Sought: one of 12 crystals that contain niobium with a volume per atom of 10.035 Å³, within 0.400 Å³. Candidates are calculated one at a time with PBEsol in GPAW.

Known mean atomic mass of the candidates:

```
candidate   structure  mean atomic mass (u)
TaNb3As2N2         Cm                  79.7
TiNbSi4        P2_1/m                  42.2
SrNbO3           R-3c                  45.7
NbCr2AlSe6         R3                  69.8
Ti3NbN4         Pm-3m                  36.6
Ti2NbRu3         Cmmm                  82.0
Ti2NbVO8           Cm                  30.6
TaNbI8           P422                 128.9
NbCr2Ga          Ama2                  66.7
Nb6ZnNi          Pm-3                  85.2
Ta3Nb           Fm-3m                 158.9
Ti2Nb3VN6        P3m1                  42.5
```

For crystals that contain niobium, earlier results link a higher mean atomic mass to a larger volume per atom in most cases. The choice follows this rule. First candidate: Nb6ZnNi. Its volume per atom comes out as 16.192 Å³. Too high. Next is a crystal with a lower mean atomic mass: NbCr2Ga, at 66.7 u. It gives 13.472 Å³. Following a linear estimate, the target should lie at a mean atomic mass of about 43.3 u. No remaining crystal is closer to this than Ti2Nb3VN6, at 42.5 u. Its result is 9.760 Å³. The result is within the tolerance. This crystal is the one sought, found after three runs.